## Which pressure brings BaTiO3 (cubic perovskite) to the set volume per atom

Goal: find the pressure at which the volume per atom of BaTiO3 (cubic perovskite) reaches 12.02 Å³, within 0.10 Å³. Calculations with PBEsol in the unnamed plane-wave code answer this. The settings open to us are limited to -2, 0, 1.8, 9 and 45 GPa.

First run at 0 GPa gives 12.51 Å³. Current result too high, and pressure lowers the volume per atom, so the search moves to 9 GPa. Result: 11.96 Å³. Close enough to 12.02 Å³, and the search stops here. Exactly 12.02 Å³ would need about 8.02 GPa, interpolated between the runs.